The task is to bring the volume per atom of BaSr3O4 (Pm-3m) to 18.575 Å³, within 0.050 Å³, by changing the biaxial strain in the (001) plane. Each run is an r2SCAN calculation in the unnamed plane-wave code. We can only run the calculation at -2, -1, 0, +1 and +2 %. No other settings are available.

At 0 %, the first run gives 18.314 Å³. From physics we know that stretching a crystal usually gives it more volume. The current value is too low, so we move to +1 %. The result is 18.574 Å³. It is within the tolerance. So two runs were enough to reach the target.